**On the biaxial strain in the (001) plane required for a prescribed volume per atom of Fe7Co3NiPd3 (P4mm)**

At which biaxial strain in the (001) plane does the volume per atom of Fe7Co3NiPd3 (P4mm) come to 12.59 Å³, within 0.01 Å³? This is determined from PBE calculations carried out in VASP 6.6.1. Within the present scheme, calculations are possible exclusively at 0, +1.2, +2.4 and +3.6 %.

The first run, at 0 %, gives 12.50 Å³. The current value is too low. It is known that stretching a crystal usually gives it more volume. The search therefore moves to +2.4 %, which yields 12.64 Å³.

A straight line through the last two runs reaches the target at about +1.5 %. The nearest available setting, +1.2 %, gives 12.59 Å³. With this result inside the tolerance, the search ends.